I wanted one of 11 films with (010) faces with an electron affinity of 4.0 eV, within 0.1 eV. The candidates were calculated one by one with LDA in CP2K. For the geometries, I used structures that had already been relaxed with PBEsol, a different method. Here is the band gap for each candidate, taken from earlier calculations:

```
candidate         crystal structure    film  band gap (eV)
LaYSc2O6(010)                    Cm   5.2 Å           2.83
Al2B3P5(010)                     Cm   6.8 Å           0.73
ScAlCu2O4(010)                 C2/m   6.1 Å           1.97
GaInN2(010)                      Cm  15.1 Å           0.78
Ge3SnTe2Se2(010)                 Cm  10.3 Å           0.54
Ag3SnP7(010)                 P2_1/m  16.5 Å           0.24
ZrTiO4(010)                      Pc   9.9 Å           3.49
NaSc2AgO4(010)                 C2/m   8.0 Å           2.59
Ge4SnTe3Se2(010)                 Cm   6.2 Å           0.49
Cd3HgTe4(010)                    Cm   9.2 Å           1.44
AlGaInAs3(010)                 Imm2   4.1 Å           1.33
```

What helps here is that, in earlier results for films with (010) faces, a larger band gap has mostly come with a smaller electron affinity. So the band gap can guide which one to check. The first calculation is for GaInN2(010). It gives 5.1 eV. That's above the target. Next is ScAlCu2O4(010), whose band gap is larger at 1.97 eV, and it gives 2.9 eV. Going by a straight line through the last two results, the target sits at roughly 1.38 eV in band gap. Next is AlGaInAs3(010) (1.33 eV), the closest match left, at 4.0 eV. This crystal fits 4.0 eV, which means the search is over after three runs.